The task is to find the pressure at which AuO2F6 (P-1) has a volume per atom of 11.827 Å³. A deviation of 0.070 Å³ is allowed. Each run is a calculation with vdW-DF-C09, done in SIESTA 5.4.2. The allowed settings are 0, 1.5, 3 and 4.5 GPa. We cannot run a calculation at any other setting.

We start at 0 GPa. The result is 12.529 Å³. The value so far is too high. We know that pressure lowers the volume per atom. So the next setting is 3 GPa, on the side this points to. It gives 11.427 Å³. The last two runs define a straight line. On it, the target lies at roughly 1.9 GPa. The closest setting we can use is 1.5 GPa, which gives 11.866 Å³. That is within the tolerance, and no further run is needed.